The lattice parameter c of HfTiN2Cl2 (P2_1/m) is to be brought to 9.0767 Å, within 0.0200 Å, by varying the share of Cl replaced by Br. Each run is a SevenNet-0+D3(BJ) calculation in SevenNet 0.13.0. Only the settings 0, 25, 50, 75 and 100 % are available for runs.

At 75 % the first run gives 9.2110 Å. This is too high, and one run does not show which way to go. A second run at 25 % gives 8.9843 Å.

The last two runs give a linear estimate of about 45 %. At 50 %, the nearest available setting, the result is 9.0642 Å. The target 9.0767 Å is met within the tolerance, and the search ends.

Summary of all runs, in chronological order:

| share replaced (%) | c (Å) |
|---|---|
| 75 | 9.2110 |
| 25 | 8.9843 |
| 50 | 9.0642 |